### A target electron affinity among sheets that contain selenium

Among 11 sheets that contain selenium, which reaches an electron affinity of 5.25 eV to within 0.05 eV? Calculations with GPAW at the PBE+D3 level, one crystal at a time, decide it. All crystal structures had been relaxed with PBE+D3(BJ) before these calculations. The table lists the band gap of each candidate, taken from earlier calculations.

```
candidate	form	band gap (eV)
InSe	turned 180°, Se over Se	1.231
Ga2SeS	2 layers	1.863
GaIn2Se3	2 layers	1.137
GaSe	2 layers	1.517
ZnSe	single layer	2.376
Bi2Sb2Te5Se	single layer	0.812
Sb2Se3	single layer	0.853
BiSbTeSe2	single layer	0.958
SnSe2	3 layers	0.656
As2Se3	2 layers	0.760
InCuP2Se6	2 layers	0.807
```

Earlier results show that, for sheets that contain selenium, the electron affinity is mostly smaller when the band gap is larger. This guides which candidate comes next.

The first candidate is As2Se3, with an electron affinity of 4.15 eV.

Below the target, hence SnSe2 next, whose band gap of 0.656 eV is smaller. Result: 5.25 eV.

The target, 5.25 eV, is met within tolerance, so the search ends with this crystal after two runs.